The aim is to find, among 9 crystals of space group I-42d, one with a band gap of 2.664 eV, give or take 0.060 eV. Candidates are calculated one by one with revTPSS in VASP 6.6.1. Before these calculations, the crystal structures were relaxed with r2SCAN.

The table below gives the known mean atomic mass of each candidate.

```
candidate  mean atomic mass (u)
InAuS2                     94.0
CdSnSb2                   118.7
CdGeAs2                    83.7
InAgS2                     71.7
Cd2TeSe                   107.8
Zn2TeSe                    84.3
Hg2TeSe                   151.9
AgInTe2                   119.5
Mg2TeSe                    63.8
```

For crystals of space group I-42d, earlier data suggest the mean atomic mass and the band gap mostly move in opposite directions: a higher mean atomic mass usually means a smaller band gap. This steers the search.

For the first candidate, CdSnSb2, the calculated band gap is 0.000 eV.

The result is below the target. Moving to a lower mean atomic mass, we try Mg2TeSe (63.8 u), which gives 2.638 eV.

This crystal meets the target, so the search is done.